Which of 10 crystals of space group Amm2 that contain platinum has a density of states near the Fermi level of 0.63 states/eV per atom, within 0.01 states/eV per atom? The candidates were calculated one at a time with PBEsol in CP2K 2026.2 to answer this. Earlier calculations give the volume per atom of every candidate, and these values are collected in the following table.

| candidate | volume per atom (Å³) |
|---|---|
| ScTaPt2 | 16.84 |
| ScPt2W | 16.22 |
| PdPt5SiGe2 | 15.01 |
| TiPtSi4 | 14.10 |
| TaPtSi4 | 14.36 |
| YNbPt2 | 18.91 |
| NiPt2Ge2 | 15.23 |
| ScNbPt2 | 16.94 |
| ZrPtSi4 | 15.31 |
| ScTiPt2 | 16.55 |

The choice of candidates was guided by a trend seen earlier for crystals of space group Amm2 that contain platinum: where the volume per atom is larger, the density of states near the Fermi level is mostly higher as well.

The first candidate is PdPt5SiGe2, whose density of states near the Fermi level comes out as 0.22 states/eV per atom.

Since the result lies below the target, the next candidate has a larger volume per atom. It is ScNbPt2, at 16.94 Å³, and it gives 0.66 states/eV per atom.

A straight line through the last two results puts the target at a volume per atom of about 16.81 Å³. Of the candidates left, ScTaPt2 comes nearest, at 16.84 Å³, and it gives 0.62 states/eV per atom.

This crystal meets the target within the tolerance and ends the search.